Here the candidates are 10 films with (110) faces that contain oxygen, and the target is an ionisation energy of 4.67 eV within 0.10 eV. We compute it with PBEsol in GPAW for one crystal at a time. Before starting, it helps to collect what earlier calculations tell us about the band gap of each candidate:

```
candidate	crystal structure	film	band gap (eV)
SrO(110)	rock salt	7.2 Å	1.944
MgO(110)	rock salt	17.9 Å	2.211
CaV2O6(110)	C2/m	13.7 Å	2.554
TaAlO4(110)	I4_1md	6.9 Å	3.383
TaBiO4(110)	I4_1/amd	10.5 Å	3.027
Zn2GeO4(110)	I-42d	12.6 Å	1.995
Mg2CdO3(110)	I4/mmm	8.9 Å	1.437
NaAgO(110)	I4/mmm	6.6 Å	1.548
Sc2Si2O7(110)	C2/m	5.1 Å	3.727
YVO4(110)	I4_1/amd	10.1 Å	2.733
```

In earlier work on films with (110) faces that contain oxygen, crystals with a larger band gap mostly had a higher ionisation energy. We rely on this trend, within films with (110) faces that contain oxygen, to pick the next candidate.

We start with NaAgO(110) and obtain 3.96 eV. The result is below target, so SrO(110), with a larger band gap of 1.944 eV, is next. It gives 3.24 eV. The value for SrO(110) departs from the target, contrary to the guide. The band gap is evidently not the only thing that matters, so we keep searching. With the value too low, the next choice is CaV2O6(110), which has a larger band gap of 2.554 eV and gives 7.36 eV. The linear estimate through the last two points is a band gap of about 2.156 eV. We calculate MgO(110), whose band gap of 2.211 eV is closest, and get 4.68 eV. That makes it the crystal we set out to find.